The question for this entry: which of 12 films with (010) faces that contain tungsten has a surface energy of 2.86 J/m², within 0.08 J/m²? We calculate the surface energy with PBE in CP2K, one candidate at a time.

The following table collects the mean nearest-neighbour distance of the candidates from earlier calculations.

```
candidate,crystal structure,film,mean nearest-neighbour distance (Å)
TaW(010),Cmmm,6.9 Å,2.752
WMoO4(010),Cmmm,14.0 Å,1.958
NbWSi4(010),P2_1/m,9.1 Å,2.584
NbW2(010),Fmmm,6.8 Å,2.735
TaWO4(010),Cmmm,10.6 Å,1.970
W2Si3Ge(010),Amm2,4.6 Å,2.576
TaWN2(010),Pmc2_1,11.7 Å,2.158
Sr2ZnWO6(010),P2_1/c,11.2 Å,2.007
WMo2(010),Fmmm,6.7 Å,2.683
NiPtW(010),Imm2,3.8 Å,2.557
WMo(010),Imma,4.4 Å,2.581
HfWO4(010),Cmmm,7.0 Å,1.966
```

Earlier results tell us that for films with (010) faces that contain tungsten, the surface energy is mostly higher when the mean nearest-neighbour distance is larger. That guides the choice here.

For TaWO4(010), the first candidate, the surface energy is 1.43 J/m². The result is below the target. We move to a larger mean nearest-neighbour distance and pick NiPtW(010) (2.557 Å), which gives 2.87 J/m². That is within the tolerance, so this is the crystal we were looking for.